At what biaxial strain in the (001) plane does Ti4CN3 (Pmmm) reach a volume per atom of 10.05 Å³, within 0.03 Å³? To find out, I run calculations with PBEsol in Quantum ESPRESSO 7.5. The calculations can be set up at 0, +1.5, +3 and +4.5 %, and at no other settings.

At 0 % the result is 9.43 Å³. So far the result is too low. It is known that stretching a crystal usually gives it more volume. That points to +3 % as the next setting, and it gives 9.84 Å³. From the last two runs, a linear estimate gives +4.5 %. The closest setting available is +4.5 %, and it gives 10.06 Å³. That is close enough to the target of 10.05 Å³, and the search stops after three runs.

For reference, here are all of these runs in the order they were carried out.

| strain (%) | volume per atom (Å³) |
|---|---|
| 0 | 9.43 |
| 3 | 9.84 |
| 4.5 | 10.06 |